Which of the crystals that contain titanium has the wanted mean nearest-neighbour distance?

We look for a crystal among 13 crystals that contain titanium whose mean nearest-neighbour distance is 2.6395 Å, within 0.0300 Å. The mean nearest-neighbour distance is calculated with PBEsol, using VASP, for one candidate after the other. For every candidate, the mean atomic mass is already known. It is given in the following table.

```
candidate     structure  mean atomic mass (u)
CaMgTi2O6          Imm2                    26
TiPbN2           P4/nmm                    71
Hf2TiVO8             Cm                    49
TiSi2            P6_222                    35
TiZnGaIr          F-43m                    94
TiAl6W           P4/mmm                    49
Zr3Ti2O10          C2/m                    35
Sr2Ti2Bi2OF2     I4/mmm                    83
TiTaCu2         Heusler                    89
TiVSi2Ge2            C2                    50
HfTiCrN3           Imm2                    53
HfTi2NbO8          Imm2                    41
TiCrN2             P3m1                    32
```

In earlier results for crystals that contain titanium, the mean atomic mass and the mean nearest-neighbour distance mostly rise together, so a higher mean atomic mass points to a larger mean nearest-neighbour distance. This guides the choice.

A first calculation for TiPbN2 gives 2.0477 Å. Too low. The next choice is TiZnGaIr, with a higher mean atomic mass of 94 u, and it yields 2.6412 Å. With a result this close to 2.6395 Å, this crystal is the answer, found after two runs.